At what biaxial strain in the (0001) plane does TaMo3S8 (P-6m2) reach a volume per atom of 19.267 Å³, within 0.070 Å³? To find out, I run calculations with vdW-DF-cx in SIESTA. The calculations can be set up at 0, +1.5, +3 and +4.5 %, and at no other settings.

At 0 % the result is 17.931 Å³. The value so far is too low. Since stretching a crystal usually gives it more volume, the next run moves to +3 %, which gives 18.827 Å³. Linearly, the last two runs point to about +4.5 %. The run at +4.5 %, as close as the settings allow, gives 19.287 Å³. That is close enough to the target of 19.267 Å³, and the search stops after three runs.